Among 8 crystals of space group P4_2/nmc, I looked for one with an elastic constant C11 of 47.3 GPa within 4.0 GPa, calculating the elastic constant C11 with rVV10 in the unnamed code for one candidate at a time. From earlier calculations, I compiled the mean nearest-neighbour distance of all candidates, as listed below.

| candidate | mean nearest-neighbour distance (Å) |
|---|---|
| SnS2 | 2.4607 |
| CuI2 | 2.5785 |
| HgI2 | 2.8775 |
| MgI2 | 2.7646 |
| CdI2 | 2.8455 |
| ZnI2 | 2.6638 |
| GeS2 | 2.2789 |
| SiS2 | 2.1755 |

Among crystals of space group P4_2/nmc, a larger mean nearest-neighbour distance has in earlier calculations mostly gone together with a lower elastic constant C11, and I relied on this to choose the next candidate.

My first calculation was for GeS2, giving 134.8 GPa. The value exceeds the target. I therefore chose a candidate with a larger mean nearest-neighbour distance, namely MgI2 (2.7646 Å), and obtained 33.3 GPa. A straight line through the last two results puts the target at a mean nearest-neighbour distance of about 2.6976 Å. Of the remaining candidates, ZnI2 comes closest, at 2.6638 Å, and it gave 47.2 GPa. This crystal is therefore the one I was looking for.